Target: a formation energy of -2.4453 eV/atom ± 0.1000 eV/atom, among 13 crystals that contain manganese. Each formation energy is calculated individually with HSE06 in the unnamed code.

Known values of the mean atomic mass for the candidates:

| candidate | structure | mean atomic mass (u) |
|---|---|---|
| V7Mn | I4/mmm | 51.44 |
| MnCd3Te4 | P-43m | 112.82 |
| MnCoRhGe | F-43m | 72.35 |
| Mn4C3O | R-3m | 33.97 |
| MnCu2SiS4 | Pmn2_1 | 42.29 |
| MnNi4Ge3 | Im-3m | 63.45 |
| Zr3Mn3Ir3Si2Ge | Imm2 | 95.33 |
| SrMnF6 | Fm-3m | 32.07 |
| MgMnCu4Si2S8 | Pm | 40.38 |
| CaMnF6 | Fm-3m | 26.13 |
| La2MnNiO6 | R-3 | 48.74 |
| La2MnCdO6 | R3 | 54.12 |
| MnCoF6 | R-3 | 28.48 |

In earlier results for crystals that contain manganese, the formation energy is mostly higher where the mean atomic mass is higher. The search relies on this within these crystals. The search begins with MgMnCu4Si2S8, whose formation energy is -0.8159 eV/atom. The result is above the target. We move to a lower mean atomic mass and try CaMnF6 (26.13 u), which gives -3.1025 eV/atom. A straight line through the last two results puts the target at a mean atomic mass of about 30.23 u. Of the remaining candidates, MnCoF6 comes nearest (28.48 u) and gives -2.5001 eV/atom. With this result, the sought crystal is found and the search is complete.